Using SevenNet-0 in SevenNet, we search 10 crystals that contain strontium for one with a Young's modulus of 163 GPa, allowing a deviation of 7 GPa. Candidates are calculated one at a time.

For each candidate we already have the formation energy from previous calculations:

| candidate | structure | formation energy (eV/atom) |
|---|---|---|
| Sr3Hf2TaO9 | P-3m1 | -3.21 |
| BaSr2Ti3O9 | P-3m1 | -3.16 |
| Sr3CaIn2Pd4 | P1 | -0.68 |
| SrAgSCl | P4/nmm | -1.41 |
| BaSrO4 | Pmmn | -1.91 |
| Sr2TiPbO6 | Fm-3m | -2.40 |
| Sr5Zr3Si8 | C2 | -0.46 |
| Sr2HfSnO6 | P4/m | -2.85 |
| Sr3MgO4 | P4/mmm | -2.59 |
| SrCa3In2Pd4 | P1 | -0.70 |

Earlier results for crystals that contain strontium show that those with a higher formation energy mostly have a lower Young's modulus. We use this to guide the choice of the next candidate. First, we calculate Sr3Hf2TaO9. The result is 189 GPa. Since the result is above the target, we look for a higher formation energy. Sr2HfSnO6, at -2.85 eV/atom, gives 213 GPa. Here the rule of thumb fails: the result for Sr2HfSnO6 lies further from the target. Other things besides the formation energy matter, and we go on. Since the result is above the target, we look for a higher formation energy. Sr2TiPbO6, at -2.40 eV/atom, gives 163 GPa. This result meets the tolerance, so this crystal is the one we wanted.